Adjusting thickness of a film with (11-20) faces to reach a chosen mean nearest-neighbour distance in AlInSbN (P3m1)

I wanted to find the thickness of a film with (11-20) faces at which the mean nearest-neighbour distance of AlInSbN (P3m1) reaches 2.104 Å, within 0.002 Å, using PBEsol calculations in Quantum ESPRESSO. My runs are restricted to a fixed set of settings, namely 3.9, 5.8, 7.8 and 9.7 Å.

At 9.7 Å, the first result was 2.113 Å. I started at the end of the available range and got a value that was too high. That leaves only the settings on one side, and I continued with 5.8 Å, which gave 2.099 Å. With the target between 5.8 Å and 9.7 Å, the next run was at 7.8 Å. The result was 2.103 Å. With 2.103 Å at 7.8 Å, the target of 2.104 Å is met after three runs.